### Finding the strain along [11-20] under uniaxial stress at which W3Mo2N5 (P-6m2) has a given volume per atom

The task is to find the strain along [11-20] under uniaxial stress at which W3Mo2N5 (P-6m2) has a volume per atom of 10.077 Å³. A deviation of 0.005 Å³ is allowed. Each run is a calculation with PET-MAD-S 1.6, done in UPET 0.3.1. A calculation is possible at -0.8, 0, +0.8 and +1.6 %, but at no other setting.

The first setting is +1.6 %. The value there is 10.189 Å³. We have a value that is too high. It is known that stretching a crystal usually gives it more volume. This points to 0 % as the next setting. That run gives 10.117 Å³. A linear estimate from the last two runs gives about -0.89 %. The nearest available setting is -0.8 %. There we get 10.079 Å³. That is within the tolerance, and no further run is needed.